Aim: find the biaxial strain in the (001) plane at which ZrN (rock salt) has a Fermi velocity of 10.43 ×10⁵ m/s (tolerance 0.02 ×10⁵ m/s). Method: AM05, run in VASP. Only -0.75, 0, +0.75 and +1.5 % can be run, and nothing else is available.

At 0 % the result is 10.39 ×10⁵ m/s. Result below target, direction not yet known. A further run at −0.75 % gives 10.44 ×10⁵ m/s.

Inside the tolerance, so search finished. Total: two runs. Interpolated between runs: 10.43 ×10⁵ m/s exactly at roughly −0.600 %.